WMoO6 (P4mm): change in volume per atom as controlled by pressure

The aim is to find the pressure at which WMoO6 (P4mm) has a change in volume per atom of −4.7 % (tolerance 0.2 %). Calculations were run with PBE in GPAW 26.7.0. The available settings are limited to 1.5, 3, 4.5 and 6 GPa.

A first calculation at 1.5 GPa returns −1.6 %. The first run used a setting at one end of the available range, and its value was too high. Only settings on one side therefore remain, and the next is 4.5 GPa, which gives −3.9 %. Drawing a straight line through the last two results puts the target near 5.5 GPa. At 6 GPa, the nearest setting available, the value is −4.8 %. This is within the tolerance of the target, so the search ends here.